At which biaxial strain in the (001) plane does the Fermi velocity of Nb (bcc) reach 5.795 ×10⁵ m/s, within 0.020 ×10⁵ m/s? r2SCAN calculations in VASP 6.6.1 are used to find out. Runs are available only at 0, +0.8, +1.6 and +2.4 %.

A first calculation at 0 % yields 5.876 ×10⁵ m/s. A run at one limit of the range gave a value that is too high. The search can only move inward from there. Next comes +0.8 %, with a result of 5.790 ×10⁵ m/s. The value falls inside the tolerance, and the search ends here.